Calculations with LDA in VASP are used to find the biaxial strain in the (0001) plane that gives GaInSb2 (P3m1) a density of 5.62 g/cm³, with a tolerance of 0.02 g/cm³. Runs are available at -2, -1, 0, +1 and +2 % and at no intermediate or further settings.

The run at 0 % is the first and gives 5.79 g/cm³.

The result so far is too high. Since stretching a crystal usually lowers its density, the next run used +2 %, which gave 5.62 g/cm³.

Since this is close enough to 5.62 g/cm³, the search is complete.